Calculations with PBE in VASP are used to find the biaxial strain in the (11-20) plane at which the density of Mg3Zn4O7 (R3m) matches 4.304 g/cm³, with a tolerance of 0.008 g/cm³. Runs were possible at -1, 0, +1 and +2 % only, and the discussion below is confined to these settings.

The search begins at +2 %, where the result is 4.197 g/cm³. At 0 %, the calculation gives 4.300 g/cm³. This setting was selected because the preceding value was too low and because stretching a crystal usually lowers its density. The deviation from the target is within the tolerance. The search is accordingly complete after two runs.